The task is to find the biaxial strain in the (001) plane at which Ge7Sn (Pmm2) has a volume per atom of 25.167 Å³, to within 0.060 Å³. The calculations use PET-OMat-S in UPET. Only -1.6, -0.8, 0, +0.8 and +1.6 % can be chosen as settings for a run.

We start at 0 % and obtain 25.510 Å³. At this point the value is too high. Recall that stretching a crystal usually gives it more volume. Following this, we move to -1.6 %, which gives 24.889 Å³.

The linear estimate from the two latest results is about -0.88 %. The closest setting to that is -0.8 %, which gives 25.190 Å³. This matches the target of 25.167 Å³ within the tolerance, so the search stops after three runs.